## Adjusting the biaxial strain in the (001) plane to obtain a given volume per atom in Ni3IrSi2Ge2 (Pm)

At which biaxial strain in the (001) plane does the volume per atom of Ni3IrSi2Ge2 (Pm) come to 14.206 Å³, within 0.020 Å³? I answered this with calculations using revPBE in VASP. Only 0, +1, +2 and +3 % can be used as settings.

Starting at 0 %, I obtain 13.835 Å³. At this point the result was too low. It is known that stretching a crystal usually gives it more volume, so the next run used +2 % and gave 14.093 Å³. A straight line through the last two runs reaches the target at about +2.9 %. The nearest available setting is +3 %, which gives 14.213 Å³. The value is within the tolerance, so the search was complete after three runs.